## Picking out one of the films that contain strontium by its ionisation energy

The task is to pick, from 13 films that contain strontium, one with an ionisation energy of 7.858 eV, allowing 0.100 eV either way. The ionisation energy of each candidate is calculated with PBEsol in CP2K, one at a time. Before these calculations, the structures had been relaxed with another method, r2SCAN.

We begin with what earlier calculations tell us: the band gap of every candidate, shown in the table below.

| candidate | crystal structure | film | band gap (eV) |
|---|---|---|---|
| Sr2PdO3(001) | Immm | 12.7 Å | 0.2 |
| Sr2TaGaO6(100) | I4/m | 8.3 Å | 3.0 |
| SrCaCu2P2(11-20) | P-3m1 | 6.0 Å | 0.4 |
| Sr2ZrTiO6(100) | I4/m | 5.6 Å | 3.6 |
| BaSrO2(11-20) | P-6m2 | 7.3 Å | 1.2 |
| RbSrCO3F(11-20) | P-6m2 | 10.5 Å | 3.6 |
| Sr2HfSiO6(110) | Fm-3m | 8.2 Å | 1.3 |
| BaSrCa2Sb2O(100) | I4mm | 4.8 Å | 0.9 |
| Sr3P4(010) | Fdd2 | 12.9 Å | 0.9 |
| Sr2MgWO6(100) | I4/m | 5.5 Å | 2.8 |
| SrZrO3(100) | Pnma | 8.7 Å | 3.6 |
| SrF2(111) | fluorite | 9.9 Å | 6.5 |
| SrCaSb(100) | I4/mmm | 4.8 Å | 0.3 |

For films that contain strontium, earlier results show that the band gap and the ionisation energy mostly rise together, so that a larger band gap goes with a higher ionisation energy. We used this trend to pick the next candidate. First we calculate SrZrO3(100), which gives 5.817 eV. The result is below the target. Following the rule of thumb, we turn to a larger band gap and try SrF2(111) (6.5 eV), which gives 7.803 eV. That matches the target of 7.858 eV, and so this crystal is the one sought. The search took two runs in total.